Here 8 crystals with the half-Heusler structure are screened for a band gap of 0.174 eV, with a tolerance of 0.040 eV, by calculating one candidate after the other with SCAN in GPAW.

For each candidate, the formation energy is known from previous calculations and is shown below.

```
candidate  formation energy (eV/atom)
LiMgSn                         −0.124
NaSrP                          −0.963
LiAlGe                         −0.332
MgCuSn                         −0.265
VFeP                           −0.709
VFeBi                           0.174
HfNiSn                         −0.770
TiNiSi                         −0.848
```

The choice of candidates is guided by earlier results for crystals with the half-Heusler structure, in which a higher formation energy has mostly gone together with a smaller band gap.

The first candidate is TiNiSi, and its band gap comes out at 0.913 eV. The result is too high, so a crystal whose formation energy is higher comes next. That is LiAlGe (−0.332 eV/atom), which gives 0.191 eV. That matches the target of 0.174 eV, and the search ends after two runs.